This search asks which share of Mg replaced by Hf gives MgB2 (P6/mmm) a lattice parameter c of 3.4941 Å, within 0.0020 Å. The calculations are done with PET-OMAD-S in UPET. Runs can be done at 0, 33.3, 66.7 and 100 %, but not at any setting in between or beyond.

At 33.3 %, the first result is 3.4678 Å. That is too low, and one run does not show which way to go, so a second run is made at 66.7 %. It gives 3.4604 Å. The direction was wrong. Going to the other side, at 0 %, gives 3.4949 Å. This lies within the tolerance, and we stop here after three runs.